We search 10 crystals that contain calcium for an effective electron mass of 0.621 mₑ, within 0.010 mₑ. Each candidate needs its own calculation. These use PBEsol in SIESTA. Previous calculations provide the minimum direct gap for all candidates. They are listed in the following table.

```
candidate  structure  minimum direct gap (eV)
Ca2ZrSnS6     P2_1/c                     0.65
Ca3SeS2        P-6m2                     2.51
CaAlGaSe4        I-4                     2.51
CaAgPO4         Cmcm                     2.90
Ca2ZrTiO6     P4/mmm                     2.45
CaMg2As2       P-3m1                     1.57
Ca2LaNbO6       Pmm2                     2.68
RbCa2AsSe      I-4m2                     0.85
Ca3Zr2O7      I4/mmm                     3.32
KCaCO3F        P-6m2                     4.56
```

Among crystals that contain calcium, a larger minimum direct gap mostly goes with a larger effective electron mass. This is known from earlier results. It guides the choice of candidates. First comes Ca3SeS2. The calculated effective electron mass is 0.567 mₑ. This is too low. So we pick a crystal with a larger minimum direct gap: Ca2LaNbO6, with 2.68 eV. It gives 0.622 mₑ. The value agrees with 0.621 mₑ within the tolerance. So this crystal is the one we wanted.